# Finding the right share of Se replaced by Te for a chosen lattice parameter c in AlCuSeS (P-4)

The task is to find the share of Se replaced by Te at which AlCuSeS (P-4) has a lattice parameter c of 11.052 Å, within 0.020 Å, using r2SCAN calculations in GPAW. Runs are possible at 0, 25, 50, 75 and 100 %, and at no other settings.

The first run, at 100 %, gives 11.122 Å. With the first run at a limit of the range and its value too high, the remaining candidates all lie on one side. Trying 50 % next gives 10.979 Å. Going by a straight line through the last two runs, the target should be near 76 %. The nearest setting, 75 %, produces 11.048 Å. With that, the target of 11.052 Å is met within the tolerance after three runs.